Sought here is the pressure that gives As2H2C9S2Cl2 (P-1) a lattice parameter b of 8.478 Å within 0.020 Å. The values come from HSE06+D3(BJ) in the unnamed plane-wave code. Sampling is restricted to 0, 0.5, 1 and 2 GPa, with nothing in between.

With 0 GPa as the starting point, the value is 8.599 Å.

The value so far is too high. Since pressure usually shortens the lattice parameters, the next run moves to 1 GPa, which gives 8.347 Å.

By a linear estimate, the target lies at about 0.48 GPa. Running at the nearest setting, 0.5 GPa, yields 8.469 Å.

This falls within the tolerance, so the search for 8.478 Å ends with three runs.

The table gives every run in order of execution.

| pressure (GPa) | b (Å) |
|---|---|
| 0 | 8.599 |
| 1 | 8.347 |
| 0.5 | 8.469 |